**Screening of crystals that contain magnesium by band gap**

Sought: a crystal among 12 crystals that contain magnesium whose band gap is 3.40 eV, within 0.10 eV. The band gap is obtained with PBE in VASP, for one candidate at a time.

The following table lists the candidates together with their formation energy, taken from earlier calculations.

```
candidate      structure  formation energy (eV/atom)
MgGa2O4           spinel                     -2.1336
MgZn7O8             P3m1                     -1.5914
Mg2Sb3             P-3m1                     -0.1204
MgCd3F8             Immm                     -2.5003
MgBe3O4             Amm2                     -2.6141
Mg2PCl               R3m                     -0.8598
MgZn2O3           C222_1                     -1.8397
Li4Mg2ZnCdAg8       P2/m                     -0.2139
MgPb3Se4            R-3m                     -0.7052
Sr2MgBiO6          Fm-3m                     -1.9571
MgNi2AgGe2        Pmn2_1                     -0.2230
Mg2InTlH6         P4/mmm                      0.0966
```

Earlier results for crystals that contain magnesium show that those with a higher formation energy mostly have a smaller band gap. This was used to guide the choice of candidates. First, MgPb3Se4 is calculated, giving a band gap of 0.41 eV. The last value lies below the target. Moving to a lower formation energy, MgCd3F8 (-2.5003 eV/atom) is calculated, and 3.39 eV is obtained. The target of 3.40 eV is matched within the tolerance by this crystal, and the search was closed after two runs.